# Screening of crystals of four elements for density

The objective is to find, among 11 crystals of four elements, a crystal whose density is 4.2 g/cm³ within 0.1 g/cm³. Each candidate is calculated separately with rigid-ion Morse in LAMMPS. Known values of the mean atomic mass for the candidates are as follows.

| candidate | structure | mean atomic mass (u) |
|---|---|---|
| BaSrGe2O6 | P4/mmm | 46.6 |
| SiGeSn2O8 | Immm | 38.8 |
| SiGeSn2O8 | P3m1 | 38.8 |
| TiZn2SiO6 | P4/mmm | 30.3 |
| SrCaSn2O6 | Amm2 | 46.1 |
| Si2GeSnO8 | P3m1 | 31.3 |
| CaMnSnO4 | Imma | 39.7 |
| Ca2ZrTiO6 | P4/mcc | 31.5 |
| ZnCu2SiO4 | P-3m1 | 35.6 |
| Zr2SiSnO8 | P-1 | 38.1 |
| CaSc2ZrO6 | P2_1/c | 31.7 |

Earlier results for crystals of four elements show that those with a higher mean atomic mass mostly have a higher density. This guides the choice of the next candidate. The first candidate is Zr2SiSnO8, whose density comes out as 5.5 g/cm³. To lower the result, the next crystal has a lower mean atomic mass: CaSc2ZrO6, at 31.7 u. Its calculation gives 4.1 g/cm³. This is the crystal that was sought, and the search ends.